The biaxial strain in the (010) plane is sought at which the density of Zr2TiPb3O9 (Pm) comes to 7.433 g/cm³, to within 0.010 g/cm³. Runs use MACE-MPA-0 with MACE. Calculations are available only at -1.6, -0.8, 0, +0.8 and +1.6 %.

First run: 0 %, giving 7.503 g/cm³. The value so far is too high. Since stretching a crystal usually lowers its density, the next run uses +1.6 %, which gives 7.366 g/cm³. A linear estimate through the last two points gives about +0.82 %, so the next run is at +0.8 %. It yields 7.433 g/cm³. This is within the tolerance of the target, and the search ends after three runs.